Among 17 crystals of space group P-43m, which has a density of 7.0 g/cm³? We accept a deviation of 0.2 g/cm³. The density comes from PBEsol calculations in VASP, one candidate at a time.

We already have the mean atomic mass for all candidates. The table lists it.

```
candidate    mean atomic mass (u)
Na7LiO4                     19.32
AlIn3As4                    83.89
Hg4TeSe3                   145.86
Mg4Ag4BiSb3                 91.91
Si5Sn3                      62.07
Zr3HfNi4Sn4                 96.81
Ti4Ge3C                     52.67
ZnHg3S4                     99.42
Mn4Se3S                     61.09
Hf3TiNi4Sn4                107.75
Be4Te3O                     54.36
Cs4SnS4                     86.51
GaIn3Bi4                   156.26
AlIn3N4                     53.43
Co4OsN4                     53.55
Li4Mg4Bi3As                 68.90
MgZn3Se4                    67.04
```

Earlier results for crystals of space group P-43m link the two properties: a higher mean atomic mass usually means a higher density. We use this to choose.

We start with Mn4Se3S, which gives 4.3 g/cm³.

That is too low. So we take a crystal with a higher mean atomic mass: Hf3TiNi4Sn4, at 107.75 u. It gives 10.0 g/cm³.

A linear estimate from the last two points gives a mean atomic mass of about 83.19 u. Of those left, AlIn3As4 comes nearest, with 83.89 u. It gives 5.2 g/cm³.

The last two results, joined by a straight line, point to a mean atomic mass of about 92.84 u. Nearest among the remaining crystals is Mg4Ag4BiSb3, with 91.91 u. Its result is 6.6 g/cm³.

Since the value is too low, the next candidate has a higher mean atomic mass. That is ZnHg3S4, with 99.42 u. Its result is 6.9 g/cm³.

That matches the target of 7.0 g/cm³. The search ends here.